Search over strain along [001] under uniaxial stress for a target Fermi velocity in Cu2IN (C2)

The search described below seeks the strain along [001] under uniaxial stress at which Cu2IN (C2) has a Fermi velocity of 3.113 ×10⁵ m/s, within 0.010 ×10⁵ m/s, with every run done with revPBE in FLEUR. Before these calculations, all structures were relaxed with PBEsol. Runs are available at -3, -2, -1 and 0 % and at no other settings, which means the setting in question can only be one of these.

At 0 %, the first value obtained is 3.328 ×10⁵ m/s. The first run sat at one end of the available settings, and its value came out too high. That left settings on one side only, so the search moved to -1 %, which gave 3.303 ×10⁵ m/s. Since the step was in the right direction yet too small, the next setting, -2 %, lies further on. It gives 3.226 ×10⁵ m/s. Drawing a straight line through the two most recent points puts the target at roughly -3.5 %, and the run at -3 %, the nearest available setting, yields 3.108 ×10⁵ m/s. This lies within the tolerance, so the search ends here after four runs.

For reference, the runs discussed so far are listed below in chronological order.

| strain (%) | mean Fermi velocity (×10⁵ m/s) |
|---|---|
| 0 | 3.328 |
| -1 | 3.303 |
| -2 | 3.226 |
| -3 | 3.108 |